Among 10 crystals of space group P1, which one has a mean nearest-neighbour distance of 2.432 Å to within 0.002 Å? I find out by calculating candidates one by one with GFN1-xTB, in tblite 0.8.0. Each candidate's mean atomic mass is given below. These values are known before the search starts.

| candidate | mean atomic mass (u) |
|---|---|
| AlGa3In2As3P3 | 65.3 |
| NbWMoS6 | 62.8 |
| Al2GaAs2P | 50.8 |
| Al5InAs3P3 | 47.3 |
| Al6Ga4In2As3P9 | 48.9 |
| Si8GeSn3 | 54.5 |
| AlGa4InAs3P3 | 61.5 |
| Al5InAs2P4 | 43.6 |
| YGa9In2N12 | 46.4 |
| AlGaInAs3 | 72.7 |

Among crystals of space group P1, a higher mean atomic mass has mostly gone with a larger mean nearest-neighbour distance in earlier results. I let this guide which candidate to try.

Al6Ga4In2As3P9 comes first and gives 2.410 Å.

The value falls short of the target. Next comes Al2GaAs2P, with a higher mean atomic mass of 50.8 u, and it gives 2.403 Å.

This goes against the rule: Al2GaAs2P lies further from the target than before. So mean atomic mass alone does not settle the matter, and I continue. Since the result lies below the target, I choose a candidate with a higher mean atomic mass. It is Si8GeSn3 (54.5 u), and the result is 2.433 Å.

The search is complete after three runs, since this is the crystal sought.